## K2SnCl6 (Fm-3m): setting the mean nearest-neighbour distance through the choice of biaxial strain in the (001) plane

I searched for the biaxial strain in the (001) plane that gives K2SnCl6 (Fm-3m) a mean nearest-neighbour distance of 2.6759 Å, accepting a deviation of 0.0001 Å. All runs used PBEsol with GPAW. It should be said that the calculations are restricted to -2, -1, 0, +1 and +2 %.

At 0 %, the calculation gives 2.6754 Å.

At this point the result is too low. It is known that stretching a crystal usually moves its atoms apart, so the search moves to +1 %. This gives 2.6757 Å.

A straight line through the last two runs reaches the target at about +1.7 %. The nearest available setting is +2 %, which gave 2.6760 Å.

The result is within the tolerance, which ends the search after three runs.